**Screening of crystals of two elements for a given minimum direct gap**

This report covers a search among 11 crystals of two elements for a minimum direct gap of 3.2 eV within 0.1 eV. Each candidate is calculated separately with RPBE in VASP 6.6.1. The crystal structures were relaxed with PBE beforehand. The table below gives the mean atomic mass of every candidate, known in advance.

| candidate | structure | mean atomic mass (u) |
|---|---|---|
| PbSe | rock salt | 143.09 |
| Si5Ge | I-4m2 | 35.51 |
| Si3Ge5 | P3m1 | 55.93 |
| Si3N4 | P6_3/m | 20.04 |
| Ta2S5 | Pbam | 74.60 |
| ZnO | zinc blende | 40.69 |
| CdTe | P3_121 | 120.00 |
| ZnS | wurtzite | 48.72 |
| SiC | R3m | 20.05 |
| GeTe | R3m | 100.11 |
| TiO2 | Pnma | 26.62 |

The choice of candidates follows a trend seen earlier for crystals of two elements. Where the mean atomic mass is higher, the minimum direct gap is mostly smaller.

Run 1: GeTe, 0.7 eV.

Since the result is below target, TiO2 is chosen for its lower mean atomic mass of 26.62 u. It gives 3.2 eV.

This crystal meets the target, and no further candidates need to be checked.